Finding a wanted band gap among crystals that contain boron

Among 9 crystals that contain boron, you look for a band gap of 0.555 eV, with a tolerance of 0.090 eV. The calculations run one by one in VASP with r2SCAN. For each candidate you already know the mean atomic mass, as listed here.

| candidate | structure | mean atomic mass (u) |
|---|---|---|
| AlInB2N4 | P-4m2 | 27.43 |
| AlB3P4 | Cm | 22.91 |
| GaIn2B3Sb6 | P3m1 | 88.53 |
| Al2InB3Sb3As3 | Cm | 65.94 |
| MnWB4 | P2_1/m | 47.00 |
| YScBN3 | P3m1 | 31.12 |
| Al2BP3 | I-4m2 | 26.28 |
| KBe2BCl2O3 | R32 | 20.76 |
| Al2InB3SbAs5 | Cm | 58.13 |

Past results for crystals that contain boron guide the search. In these crystals a higher mean atomic mass mostly means a smaller band gap.

First you compute GaIn2B3Sb6 and get 0.000 eV. Since the value falls short of the target, Al2InB3Sb3As3 comes next, with a lower mean atomic mass of 65.94 u. It gives 0.000 eV. To raise the value, you take Al2InB3SbAs5, with a lower mean atomic mass (58.13 u), and obtain 0.564 eV. The value is close enough to 0.555 eV, so this crystal is the answer.